Target: a density of 5.96 g/cm³, within 0.10 g/cm³, among 13 crystals that contain antimony. Candidates are run one by one with MACE-MPA-0 in MACE.

Each candidate's mean atomic mass is known beforehand, as listed below.

\begin{tabular}{lr}
\hline
candidate & mean atomic mass (u) \\
\hline
BiSbSe3 (Pmc2\_1) & 114 \\
Ba2BiSb2 (Immm) & 145 \\
GaIn2BiSb2 (Imm2) & 125 \\
Al5SbP4 (I-4) & 38 \\
GaAlSb2 (Pmn2\_1) & 85 \\
Zn2Sb (P4/nmm) & 84 \\
Y2Ni3SbCl (R3m) & 73 \\
Al6Sb2As3P (Cm) & 55 \\
GaGe2Sb3Se8 (C222) & 87 \\
KLaSb (Imm2) & 100 \\
InB4Sb5 (R3m) & 77 \\
YAuSb2 (P4/nmm) & 132 \\
Cu3SbS4 (P-43m) & 55 \\
\hline
\end{tabular}

The choice is guided by earlier results for crystals that contain antimony: where the mean atomic mass is higher, the density is mostly higher as well.

Calculated first, GaAlSb2 has a density of 4.73 g/cm³. That is too low, so a crystal with a higher mean atomic mass is next: KLaSb, at 100 u. It gives 4.67 g/cm³. Against the rule of thumb, KLaSb moved the result away from the target, so mean atomic mass alone does not decide. The search continues. To bring the value up, GaIn2BiSb2 follows, whose mean atomic mass of 125 u is higher. Result: 5.96 g/cm³. This is the crystal the search was for, and no further candidate is checked.